We search for the strain along [1-100] under uniaxial stress at which the maximum zone-centre phonon frequency without LO shift of HfSe2 (CdI2 type) reaches 231.92 cm⁻¹ within 0.50 cm⁻¹, computing each run with PET-MAD-S 1.6+D3(BJ) in UPET 0.3.1. Runs are possible only at -1.6, -0.8, 0, +0.8 and +1.6 %, and the search therefore stays within this set.

Starting at +0.8 %, we find 226.26 cm⁻¹.

The result falls short of the target. We test -0.8 % to learn which way the value moves and get 232.14 cm⁻¹. This is close enough to the target of 231.92 cm⁻¹, and the protocol ends after two runs.